Search over pressure for the target mean nearest-neighbour distance of Al2FeRu (P4/mmm)

This memo records a search for the pressure at which Al2FeRu (P4/mmm) has a mean nearest-neighbour distance of 2.519 Å, within 0.001 Å, using PBE in VASP. Calculations can be carried out for 0, 2, 4 and 6 GPa only, and at no other setting.

Starting at 0 GPa, the calculation gives 2.539 Å.

Value so far: too high. Known behaviour: pressure usually brings the atoms closer together. Next setting: 4 GPa, result 2.519 Å.

The target of 2.519 Å is met within tolerance, and the search stops here.